A search for a given Debye temperature among crystals of space group R-3m that contain nitrogen

Using UPET 0.3.1 with PET-OMat-S, candidates from 10 crystals of space group R-3m that contain nitrogen are calculated one by one until the Debye temperature matches 661.2 K within 20.0 K. Each candidate's mean atomic mass is given below. It does not need to be calculated:

```
candidate	mean atomic mass (u)
Ti7CN6	30.8
TaMo3N4	65.6
Hf5CN4	96.0
Y2Sc5N7	35.8
Si5SnN8	26.5
TaCrN2	65.2
Zr3V2CN4	44.4
TaNbCN	75.0
Zr5C2N3	52.2
Zr4HfC2N3	60.9
```

In earlier results for crystals of space group R-3m that contain nitrogen, crystals with a higher mean atomic mass mostly show a lower Debye temperature. That is the rule used here to select candidates.

The search begins with Ti7CN6, whose Debye temperature is 856.9 K.

That is too high, so the next candidate should have a higher mean atomic mass: Zr4HfC2N3, with 60.9 u. It gives 607.2 K.

Taking a straight line through the last two points, the target falls at a mean atomic mass of about 54.4 u. Nearest among the rest is Zr5C2N3 at 52.2 u, giving 649.0 K.

Since the result lies within the tolerance, the search is over and this crystal is the one sought.